## Locating a target mean nearest-neighbour distance for GeN2 (Pa-3) by varying the pressure

To find the pressure that brings the mean nearest-neighbour distance of GeN2 (Pa-3) to 1.6172 Å within 0.0010 Å, a series of PBEsol calculations was run in SIESTA. Calculations are, however, available only at 0, 5, 10, 15 and 20 GPa, so the answer must be drawn from these settings alone.

The calculation at 0 GPa returns 1.6439 Å. It is known that pressure usually brings the atoms closer together. As the result obtained so far is too high, the search moves accordingly to 5 GPa, where the value is 1.6366 Å.

On a linear estimate, the target should be met at approximately 18.3 GPa. The closest setting on offer is 20 GPa, and there the result is 1.6176 Å. The target of 1.6172 Å is thereby met to within the tolerance, and the search stops here.